At which pressure does the density of Ti2TaNbN4 (P2/m) come to 9.04 g/cm³, within 0.02 g/cm³? I tried to answer this with PET-OMAD-S calculations in UPET 0.3.1. The settings available to me were limited to 0, 4, 8 and 12 GPa.

My first run, at 0 GPa, gives 8.91 g/cm³. So far the value was too low. It is well established that pressure raises the density, so the next setting to try was 8 GPa, and it gave 9.17 g/cm³. Fitting a straight line to the last two runs points to about 4.0 GPa. The nearest setting, 4 GPa, gives 9.05 g/cm³. That is close enough to the target of 9.04 g/cm³, so the search ends after three runs.